A search over the pressure for the change in volume per atom of Al (fcc)

At which pressure does the change in volume per atom of Al (fcc) come to −13.62 %, within 0.50 %? This is determined here with EAM calculations carried out in LAMMPS 22 Jul 2025. The calculations are possible at the settings 4, 8, 12 and 16 GPa and at no others.

Starting at 12 GPa, the calculation returns −11.31 %. With the value above the target and only one run available, it is not clear in which direction to proceed, so the setting is tried at 4 GPa as well. This gives −4.28 %. Drawing a straight line through the last two runs places the target near 14.6 GPa. The closest setting that can be used is 16 GPa, and there the result is −13.76 %. The value now agrees with the target of −13.62 % within the tolerance, and the search is complete after three runs.